Our aim was to locate the pressure at which ScN (rock salt) has a volume per atom of 10.246 Å³, allowing a deviation of 0.040 Å³, and we did this through a series of LDA calculations in CP2K 2026.2. Our runs are restricted to 0, 5, 10, 15 and 20 GPa, which means any answer must come from among these points.

The search opened with a run at 0 GPa, which gave 10.874 Å³.
Since pressure lowers the volume per atom, and the value found so far was too high, the search shifted to 10 GPa, where the result was 10.427 Å³.
A linear estimate from the latest two points places the target at roughly 14.0 GPa, and the run at the nearest setting, 15 GPa, returned 10.236 Å³.
Since this is within the tolerance, the search was complete.